Calculations with PET-OMat-S, performed in UPET, are used to find the biaxial strain in the (001) plane that brings the density of Ba2HfTiO6 (Fm-3m) to 6.99 g/cm³ within 0.02 g/cm³. The settings accessible to the calculations are restricted to -1.2, 0, +1.2 and +2.4 %.

The first calculation, at 0 %, gives 7.11 g/cm³. The last value was found to be too high. This points to the side of +2.4 %, because stretching a crystal usually lowers its density, and a value of 6.89 g/cm³ was obtained with that setting. Assuming a linear dependence between the last two points, the target would be reached at about +1.3 %. At +1.2 %, the nearest setting available, 7.00 g/cm³ is obtained. This result meets the target within the tolerance. The search was accordingly concluded, three runs having been made in all.